### Locating a target band gap within a set of crystals of three elements

Among 13 crystals of three elements, we searched for one with a band gap of 4.32 eV, within 0.20 eV, calculating one candidate at a time with VASP at the HSE06 level. The geometries were taken from earlier relaxations performed with PBEsol. For every candidate, the mean atomic mass was available beforehand and is given below.

\begin{tabular}{lrr}
\hline
candidate & structure & mean atomic mass (u) \\
\hline
TaGaC2 & P6\_3mc & 68.67 \\
Mg5Cd3S8 & Cmm2 & 44.70 \\
CsCuO2 & Cmcm & 57.11 \\
YScN2 & I4\_1/amd & 40.47 \\
TlFe3Te3 & P6\_3/m & 107.82 \\
Ti3FeS6 & R-3 & 39.18 \\
YCO & C2/m & 38.97 \\
HfTi3O8 & Immm & 37.51 \\
CdGeAs2 & Aem2 & 83.72 \\
B2SbAs & P-4m2 & 54.58 \\
Al5As2P3 & I-4m2 & 37.77 \\
AlIn2P3 & P3m1 & 58.26 \\
Mg2TiO4 & Imma & 22.92 \\
\hline
\end{tabular}

In earlier results for crystals of three elements, crystals with a higher mean atomic mass mostly had a smaller band gap, which guides the selection here.

The first candidate is TlFe3Te3, with a calculated band gap of 0.00 eV. As the result is too low, Mg5Cd3S8 was taken next because of its lower mean atomic mass, 44.70 u, and it gives 3.45 eV. A linear estimate from the last two results places the target near a mean atomic mass of 28.78 u. The closest remaining candidate is Mg2TiO4, with 22.92 u. It gives 4.35 eV. This matches the target of 4.32 eV within the tolerance, so this crystal is the one in question.